Which of 11 crystals that contain oxygen has a density of 5.585 g/cm³, within 0.200 g/cm³? The density is calculated for one candidate at a time with PBE in Quantum ESPRESSO.

Below, each candidate is listed with its mean atomic mass, which is known beforehand.

```
candidate         mean atomic mass (u)
Hf3SnO8 (Pmm2)                    65.2
HfWO4 (I-4m2)                     71.1
NbV3O8 (Cmmm)                     31.1
AuSn2BiO6 (Pmm2)                  73.9
MgAlGaO4 (R3m)                    26.4
ZnGeO3 (R-3)                      37.2
ZnCuO2 (R3m)                      40.2
Na2PtO6 (R-3)                     37.5
Sc2AlInO6 (R3)                    32.8
NaScW2O8 (I-4)                    47.0
GaCuO2 (Pna2_1)                   41.3
```

Earlier results for crystals that contain oxygen show that those with a higher mean atomic mass mostly have a higher density. This guides the choice of the next candidate.

1. For the first candidate, Sc2AlInO6, the result is 4.814 g/cm³.
2. The value falls short of the target. Next is ZnCuO2, which has a higher mean atomic mass (40.2 u), and it gives 5.572 g/cm³.

With this result the target is met, and the search among the crystals is complete.